**Finding the pressure that gives MnFe3CoNi3 (Pmm2) the mean nearest-neighbour distance I want**

The aim is to locate the pressure for which the mean nearest-neighbour distance of MnFe3CoNi3 (Pmm2) comes to 2.3965 Å within 0.0020 Å, using MEAM in LAMMPS 22 Jul 2025. Keep in mind that the available settings are limited to 0, 3, 6 and 9 GPa.

A first calculation at 0 GPa comes out at 2.4295 Å. Because pressure usually brings the atoms closer together, a result that is too high points toward 3 GPa. Running that setting gives 2.4174 Å. Following a linear estimate based on the last two runs, the target lies near 8.2 GPa. The nearest available choice, 9 GPa, gives 2.3952 Å. This is close enough to the target of 2.3965 Å, and the search ends after three runs.